Locating a crystal with a chosen mean nearest-neighbour distance among crystals of space group Pm-3m that contain sulfur

Using SevenNet-0 in SevenNet, we went through 12 crystals of space group Pm-3m that contain sulfur one candidate at a time, looking for one with a mean nearest-neighbour distance of 2.9969 Å, within 0.0200 Å.

For guidance we list the known mean atomic mass of each candidate:

```
candidate  mean atomic mass (u)
MgZn3S4                   43.59
Ca3ZnS4                   39.23
Lu3ZrS4                   93.05
Pb4SeS3                  125.49
Pb4Se3S                  137.22
Sn4Se3S                   92.98
Ca3SnS                    54.20
Lu3PbS4                  107.54
Sn3PbS4                   86.45
Ba3SiS                    94.43
Lu3ScS4                   87.26
Sn4SeS3                   81.25
```

Earlier work on crystals of space group Pm-3m that contain sulfur shows that their mean atomic mass and mean nearest-neighbour distance mostly rise together: a higher mean atomic mass tends to mean a larger mean nearest-neighbour distance. This informs our choice. For Sn3PbS4, the first candidate, we obtain 2.9423 Å. Since the value is too low, the next candidate should have a higher mean atomic mass. We chose Ba3SiS, with 94.43 u, and found 3.1847 Å. A straight line through the last two results puts the target at a mean atomic mass of about 88.25 u. Of the candidates left, Lu3ScS4 comes nearest, with 87.26 u, and it gives 2.6745 Å. The last two results, joined by a straight line, suggest a mean atomic mass of about 91.79 u. Among the remaining crystals, Sn4Se3S with 92.98 u is closest. Its result is 3.0040 Å. The result falls within the tolerance, so this is the crystal the search was after.